For Ta4Se5S3 (Pm), the biaxial strain in the (001) plane giving a strain normal to the plane of -0.21 %, with a tolerance of 0.03 %, was searched for. The calculations were carried out at the PBE+D3(BJ) level using GPAW 26.7.0. Runs are available at -1, -0.5, +0.5 and +1 % only.

A first calculation was made at +1 %, yielding -0.33 %. So far the result is too low. It is known that a crystal that is stretched in a plane usually gets thinner across it. Accordingly, -0.5 % is chosen as the next setting, and 0.15 % is obtained. Drawing a straight line through the last two points yields about +0.63 % for the target. The next run was therefore performed at +0.5 %, giving -0.21 %. The tolerance is met, and the search is concluded with three runs in total.